The task here is to find the pressure at which the lattice parameter c of Mg3ZnO4 (P4/mmm) comes to 8.4094 Å, within 0.0070 Å. We answer it by calculation with PBEsol in VASP. For this question the available settings are 0, 2.5, 5 and 10 GPa, and the answer must be drawn from among them.

The search starts at 5 GPa, where the calculation gives 8.3688 Å. The value so far is too low. Since pressure usually shortens the lattice parameters, the next setting lies on the side that corrects this, and it is 0 GPa. It gives 8.4467 Å.

A straight line through the last two points meets the target at about 2.4 GPa. The nearest available setting, 2.5 GPa, yields 8.4067 Å. With this result inside the tolerance, the search is complete. It took three runs.